The question addressed here is which of 10 sheets that contain sulfur reaches an electron affinity of 4.063 eV, with a tolerance of 0.090 eV. It is answered by calculating the electron affinity with r2SCAN+rVV10 in VASP, candidate by candidate. The structural parameters on which these values rest were obtained in an earlier relaxation with r2SCAN+D3(BJ). Earlier calculations provide the band gap for every candidate, as given in the following table.

```
candidate,form,band gap (eV)
HfTiSe2S2,2 layers,0.3
WS2,4 layers,1.3
WSeS,single layer,1.8
HfSeS,single layer,1.0
HfSnSe2S2,single layer,0.3
Zr3Se2S4,2 layers,1.2
WMo3S8,single layer,1.8
W2SeS3,single layer,1.9
ZrSnS4,3 layers,0.5
Cu2WS4,single layer,1.8
```

Earlier results for sheets that contain sulfur show that those with a larger band gap mostly have a smaller electron affinity. This trend guides the choice of the next candidate.

The search begins with HfSeS, for which the calculated electron affinity is 5.109 eV.

That is too high, so the next candidate has a larger band gap: WSeS, at 1.8 eV. It gives 3.772 eV.

Too low. The search turns to WS2, whose band gap of 1.3 eV is smaller, and finds 4.054 eV.

With this result inside the tolerance, the crystal sought has been found after three runs.